The question is which biaxial strain in the (001) plane brings the in-plane stress of GeSnO3 (C2/m) to -2.2 GPa within 0.2 GPa. I calculate this with r2SCAN+D3(BJ) in VASP 6.6.1. The available settings are -1.5, -0.75, +0.75 and +1.5 %, and I have no runs between them.

At +1.5 %, the first result is 2.6 GPa.

So far the result is too high, and more stretching needs more tensile stress. I therefore tried -0.75 % next and got -1.1 GPa.

From a straight line through the last two points, the target should lie at about -1.42 %. The closest setting I can use is -1.5 %, and it gives -2.2 GPa.

With this, the search is done. The result is within the tolerance, and it took three runs.